This search looks among 9 films that contain antimony for an electron affinity of 3.73 eV within 0.04 eV. Each candidate is calculated in turn with PBE+D3(BJ) in SIESTA. The crystal structures used here had been relaxed beforehand with PBE. Each candidate's band gap, taken from earlier calculations, appears in the following table.

| candidate | crystal structure | film | band gap (eV) |
|---|---|---|---|
| Al2Ga3Sb5(100) | I-4m2 | 8.8 Å | 0.69 |
| In4SbAs3(11-20) | P3m1 | 4.4 Å | 1.76 |
| Ga5Sb2As3(010) | Cm | 6.3 Å | 0.29 |
| Ga4InSb5(11-20) | R3m | 8.9 Å | 0.65 |
| GaIn2Sb2As(010) | Cm | 9.0 Å | 0.89 |
| AlGa2Sb2As(010) | Imm2 | 8.6 Å | 0.82 |
| GaAlSb2(010) | Pmc2_1 | 22.7 Å | 0.64 |
| Al4SbAsP2(010) | Cm | 6.1 Å | 0.16 |
| Sb4Te5Se(010) | Cm | 4.2 Å | 1.51 |

For films that contain antimony, earlier results indicate that electron affinity mostly falls where band gap is larger. The search uses this to pick candidates. Starting with Ga5Sb2As3(010), the calculation gives 4.47 eV. Too high. Next is GaIn2Sb2As(010), whose band gap of 0.89 eV is larger, with a result of 3.72 eV. With this result the crystal that was looked for has been found.